# The mean nearest-neighbour distance of RuOsB4 (Pmm2) as a function of biaxial strain in the (001) plane: search for the target value

Sought is the biaxial strain in the (001) plane at which RuOsB4 (Pmm2) has a mean nearest-neighbour distance of 1.940 Å, within 0.004 Å. Calculations with MACE-MPA-0 in MACE 0.3.16 are used. The settings available for runs are limited to -2, -1, 0, +1 and +2 %.

A first run is made at +1 %, giving 1.923 Å.

It is known that stretching a crystal usually moves its atoms apart. With the current value too low, +2 % was therefore chosen next, and 1.942 Å was obtained. Since the target is reached within the tolerance, the search is complete.